### A crystal with a chosen shear modulus among crystals that contain nitrogen

We search 13 crystals that contain nitrogen for one with a shear modulus of 55.6 GPa within 5.0 GPa, calculating the shear modulus with PET-MAD-S 1.6+D3(BJ) in UPET for one candidate at a time. We collect the formation energy of the candidates, taken from earlier calculations, in the following table.

```
candidate     structure  formation energy (eV/atom)
BaCaNCl             R3m                     -1.7681
YSc2Al2N5           R3m                     -1.8123
GaAlN2             P3m1                     -1.2036
Sc2BiN3            Immm                     -1.1885
Al6Ga2P7N            Cm                     -0.6604
Zr2Zn4SiGeN8         P1                     -0.9034
YSc2InN4           P2/m                     -1.6480
YScInN3            Imm2                     -1.4394
AlB2PN2              Cm                     -0.6376
YSc5N6             C2/m                     -2.2371
YSc2InN4           C2/m                     -1.6487
YScN2            P4/nmm                     -2.1298
YSc3Al4N8          R-3m                     -1.7805
```

We rely on earlier results for crystals that contain nitrogen, in which a higher formation energy mostly accompanies a lower shear modulus, to select among the candidates.

For YSc2InN4 (P2/m), the first candidate, we obtain a shear modulus of 125.5 GPa.

Being above the target, this points to a crystal with a higher formation energy, and Al6Ga2P7N, at -0.6604 eV/atom, yields 54.0 GPa.

This crystal is the one sought, and the search ends.